The goal is a maximum atomic spin moment of 1.02 μB for Nb2Co7 (C2/m), within 0.01 μB, by adjusting the biaxial strain in the (100) plane. The runs below were done with PBEsol in VASP. Runs can be set up at -1.6, -0.8, 0, +0.8 and +1.6 %, but not at any setting other than these.

At -1.6 % the result is 0.86 μB.

The first run used a setting at one end of the range, and its value came out too low. That leaves only the settings on one side, so the next run uses -0.8 %. It gives 0.89 μB.

That moved in the right direction but not far enough. Going further, to +0.8 %, gives 0.97 μB.

From a straight line through the two most recent results, the target should be at about +1.80 %. The run at +1.6 %, as close as possible to that, gives 1.02 μB.

That is within tolerance of the target, so the search stops here.